## Worked solution: matching the density of TaB2 (P6/mmm) by choice of strain along [11-20] under uniaxial stress

Problem: at which strain along [11-20] under uniaxial stress does the density of TaB2 (P6/mmm) reach 12.31 g/cm³, within 0.01 g/cm³? I answer this with PBE calculations in CP2K 2026.2. Runs are only possible at -3.6, -2.4, -1.2 and 0 %.

My first calculation is at 0 %, and the result is 12.27 g/cm³.

The result is too low. I know that stretching a crystal usually lowers its density, so the next setting is −2.4 %. It gives 12.41 g/cm³.

A linear estimate from the last two runs puts the target at about −0.7 %. I use the nearest setting, −1.2 %, and obtain 12.34 g/cm³.

Between the neighbouring settings −1.2 % and 0 % the result passes the target of 12.31 g/cm³, but neither comes close enough. The nearest is −1.2 % at 12.34 g/cm³. Interpolating linearly, I estimate the target would be reached at about −0.7 %.